Selection by Fermi velocity among crystals with the Heusler structure that contain palladium

From a set of 9 crystals with the Heusler structure that contain palladium, a crystal with a Fermi velocity of 10.356 ×10⁵ m/s, within 0.100 ×10⁵ m/s, is to be found by successive WC calculations with SIESTA. Known values of the mean atomic mass are given for all candidates in the following table.

```
candidate,mean atomic mass (u)
LiPdSn2,87.7
LiAl2Pd,41.8
Mg2ZnPd,55.1
AuPd2Ge,120.6
LiGa2Pd,63.2
LiPd2Sb,85.4
LiIn2Pd,85.8
Cu2PdSn,88.1
LiMg2Pd,40.5
```

Among crystals with the Heusler structure that contain palladium, a lower Fermi velocity has mostly been found together with a higher mean atomic mass in earlier work. The selection is guided accordingly.

The search begins with Cu2PdSn, for which a Fermi velocity of 9.888 ×10⁵ m/s is calculated. A lower mean atomic mass is sought next because the value is too low, and LiPd2Sb, with a mean atomic mass of 85.4 u, gives 8.003 ×10⁵ m/s. Contrary to expectation, the result for LiPd2Sb departs further from the target. The mean atomic mass thus provides only a partial guide, and the search goes on. As the result is too low, Mg2ZnPd is calculated next, its mean atomic mass of 55.1 u being lower. It yields 11.503 ×10⁵ m/s. A linear estimate from the last two results puts the target near a mean atomic mass of 65.0 u. The nearest remaining candidate, LiGa2Pd, with 63.2 u, yields 10.336 ×10⁵ m/s. This result is within the tolerance, so this crystal was identified as the one sought.